**Adjustment of the biaxial strain in the (100) plane to reach a chosen volume per atom for Ta2CN (P4/nmm)**

This workflow searches for the biaxial strain in the (100) plane that brings the volume per atom of Ta2CN (P4/nmm) to 11.092 Å³ (tolerance 0.020 Å³). Each run is a WC calculation in SIESTA. Runs are possible at 0, +1, +2 and +3 % and at no other setting.

A first calculation at 0 % returns 10.798 Å³. At this point the result is too low. It is known that stretching a crystal usually gives it more volume, so the search moves to +2 %, obtaining 11.078 Å³. With this value inside the tolerance, the workflow finishes.